## Finding the biaxial strain in the (11-20) plane that gives MoN (NiAs type) a chosen density

The question here is at which biaxial strain in the (11-20) plane the density of MoN (NiAs type) reaches 9.189 g/cm³, within 0.020 g/cm³. I answered it with PBEsol calculations in VASP. Results can be computed for -1.6, -0.8, 0, +0.8 and +1.6 %, but not for any other setting.

The search begins at 0 %. Here the result is 9.319 g/cm³. So far the result is too high. Since stretching a crystal usually lowers its density, the next setting should be +1.6 %. The run with +1.6 % gives 9.130 g/cm³.

I drew a straight line through the last two results. It meets the target at about +1.10 %. The nearest setting is +0.8 %, which gives 9.225 g/cm³. The settings +0.8 % and +1.6 % are neighbours. The target of 9.189 g/cm³ lies between their results. Neither result is within the tolerance. The closest one is +0.8 %, with 9.225 g/cm³. A straight line between the two results reaches the target at about +1.10 %.